**ZrTiGe2 (Pmmn): the pressure that gives a chosen lattice parameter b**

The lattice parameter b of ZrTiGe2 (Pmmn) should reach 7.3968 Å within 0.0040 Å. The pressure is varied to find the point. Method: PBEsol, program: Quantum ESPRESSO. Calculations can be done for 0, 3, 6 and 9 GPa and for no other settings.

The search starts at 9 GPa, which gives 7.3732 Å. The result is too low. From physics, pressure usually shortens the lattice parameters. That points to 3 GPa as the next setting. 3 GPa gives 7.4280 Å. The last two points on a straight line give about 6.4 GPa for the target. The run goes to 6 GPa, the nearest option, and gives 7.3993 Å. This is close enough. The search is complete after three runs.